We are looking for a crystal among 10 crystals that contain copper whose density is 7.84 g/cm³, give or take 0.10 g/cm³. Each candidate is calculated separately with LDA in VASP.

Each candidate comes with a known mean atomic mass, listed below.

| candidate | structure | mean atomic mass (u) |
|---|---|---|
| LaCuSn3 | I4mm | 112 |
| CuO | NiAs type | 40 |
| Al2Cu | antifluorite | 39 |
| CuI | NiAs type | 95 |
| Cu3Sb | ReO3 type | 78 |
| Al2Cu | P4/mmm | 39 |
| CuF2 | P2_1/c | 34 |
| Al3Cu | P4/mmm | 36 |
| CdCu2GeSe4 | I-42m | 79 |
| ZrCu5 | F-43m | 68 |

The choice is guided by what earlier results show for crystals that contain copper: where the mean atomic mass is higher, the density is mostly higher as well.

First we calculate Cu3Sb and get 4.70 g/cm³. We are below the target. The next crystal, LaCuSn3, has a higher mean atomic mass (112 u) and gives 7.82 g/cm³. This is the crystal we were looking for, so the search stops here.